The question is which of 11 crystals of space group Cm has an estimated Vickers hardness of 5.7 GPa, within 0.1 GPa. The estimated Vickers hardness is calculated with PET-MAD-S 1.6+D3(BJ) in UPET 0.3.1, one candidate at a time.

For each candidate the volume per atom is known from earlier calculations and appears in the following table.

```
candidate	volume per atom (Å³)
Al4GaAs5	22.6
AlIn2AsP2	24.4
Al2Ga2InAs5	23.5
Al3AsP2	21.0
GaIn4Sb4P	31.2
Al2Ga2InSb5	29.8
Al4SbAs2P	23.5
AlGaIn3Sb5	32.0
Al2Ga2InN5	11.6
Al2Ga2InP5	21.0
AlGaIn4As6	26.0
```

Earlier results for crystals of space group Cm show that those with a larger volume per atom mostly have a lower estimated Vickers hardness. The choice of candidate follows this rule.

The search starts with AlIn2AsP2, which gives 5.0 GPa. Since the result is too low, Al2Ga2InAs5 is taken next, with its smaller volume per atom of 23.5 Å³. It gives 5.6 GPa. The result meets the target of 5.7 GPa within the tolerance, so this is the crystal sought.